The goal was to identify which of 8 crystals of space group Imm2 has a minimum direct gap of 0.898 eV to within 0.030 eV. For this purpose, the minimum direct gap was calculated with PBE in CP2K, one candidate after another. Prior to these calculations, the crystal structures were relaxed with PBE+D3(BJ).

The table below gives the known mean atomic mass for every candidate.

<table>
<tr><th>candidate</th><th>mean atomic mass (u)</th></tr>
<tr><td>W3MoS8</td><td>75.3</td></tr>
<tr><td>MoSeS</td><td>69.0</td></tr>
<tr><td>W2TeS3</td><td>98.6</td></tr>
<tr><td>WSeS</td><td>98.3</td></tr>
<tr><td>WMoTe2Se2</td><td>115.5</td></tr>
<tr><td>W3MoSe8</td><td>106.6</td></tr>
<tr><td>WMo3S8</td><td>60.7</td></tr>
<tr><td>WMoTeSe3</td><td>107.4</td></tr>
</table>

The choice of candidates was guided by earlier results for crystals of space group Imm2, in which a higher mean atomic mass mostly goes together with a smaller minimum direct gap. For the first candidate, WMo3S8, we obtain a minimum direct gap of 1.531 eV. The value exceeds the target, and we therefore selected WSeS, whose mean atomic mass of 98.3 u is higher. Its calculation gives 1.376 eV. This is above the target, so we turned to a crystal with a higher mean atomic mass, namely WMoTe2Se2 (115.5 u), which gives 0.900 eV. The crystal thus meets the target of 0.898 eV within the tolerance and is the one the search was aimed at.